To find at which strain along [11-20] under uniaxial stress the volume per atom of GeSn4Se5S5 (P3m1) comes to 23.362 Å³, within 0.006 Å³, we ran calculations with PET-OMat-S+D3(BJ) in UPET. Calculations can be run only at the following settings: -3, -2, -1 and 0 %.

The first run, at -3 %, gives 23.242 Å³. So far the result is too low. It is known that stretching a crystal usually gives it more volume, and this points to -2 % as the next setting. That run gives 23.293 Å³. Drawing a straight line through the last two results gives about -0.6 % for the target. The closest setting that can be run is -1 %. It gives 23.313 Å³. The value approached the target without reaching it, so the next run moves on to 0 %. It gives 23.361 Å³. The value falls within the tolerance of the target, which completes the search in four runs.